Screening crystals that contain arsenic for a chosen band gap

Let us find, among 13 crystals that contain arsenic, one whose band gap is 0.460 eV within 0.050 eV. We calculate the candidates one by one with PBE in CP2K. Before these calculations, the crystal structures had been relaxed with PBEsol.

We already know the mean atomic mass of every candidate, as listed below.

```
candidate	structure	mean atomic mass (u)
AlInAsP	R3m	61.9
Al2GaTlBAs5	R3m	71.3
Al6Sb3As2P	P3m1	59.0
MgAs2O6	P4_2/mnm	30.0
TaNb5As2P4	Imm2	76.6
BaFe2As2	I4/mmm	79.8
Al3AsP2O12	C2	22.8
InAu4As	F-43m	162.9
Al4GaInAs6	P3m1	61.8
MnAsPO6	P312	28.5
AlGa7As5P3	Cm	61.4
Ni2AsP	C2/m	55.8
AlGa2Sb2As	P3m1	80.8
```

This trend holds for crystals that contain arsenic in earlier results: a higher mean atomic mass mostly comes with a smaller band gap. It helps us decide which candidate to try. The first candidate is MgAs2O6. Its band gap comes out as 0.541 eV. Too high a result points to a higher mean atomic mass, and Al6Sb3As2P, at 59.0 u, is calculated next, yielding 0.490 eV. The result is close enough, so the search can stop here with this crystal.